The question here is which of 13 crystals of four elements has a formation energy of -0.59 eV/atom, within 0.10 eV/atom. The formation energy was calculated with PBEsol in CP2K 2026.2, for one candidate at a time. Earlier calculations give the volume per atom of every candidate. These values are collected in the table below.

| candidate | volume per atom (Å³) |
|---|---|
| SrCaTi2O6 (Imm2) | 11.6 |
| NbSnPb2O6 (P4mm) | 15.0 |
| TaNbPC (P-6m2) | 16.1 |
| Co2NiRuSi8 (C2/m) | 13.2 |
| Al2GaInSb4 (R3m) | 31.3 |
| YPb2PS6 (Fm-3m) | 22.2 |
| TiSiN2O (Cm) | 13.0 |
| La2LuAlO6 (R-3) | 12.7 |
| TiNbSi2Ge2 (F222) | 15.2 |
| In5Sb3AsP (R3m) | 32.1 |
| ZnIn2SiO6 (P-6m2) | 11.8 |
| TiWSiGe (Pmm2) | 15.0 |
| Sr4HfNb3O12 (P-1) | 13.2 |

For crystals of four elements, earlier results indicate that the formation energy is mostly higher where the volume per atom is larger. The choice of candidates follows this trend.

Starting with TiSiN2O, we obtain a formation energy of -1.80 eV/atom. The result falls short of the target, which points to a crystal with a larger volume per atom. For YPb2PS6, with 22.2 Å³, the value is -0.55 eV/atom. This crystal is the one we were looking for, and the search ends here.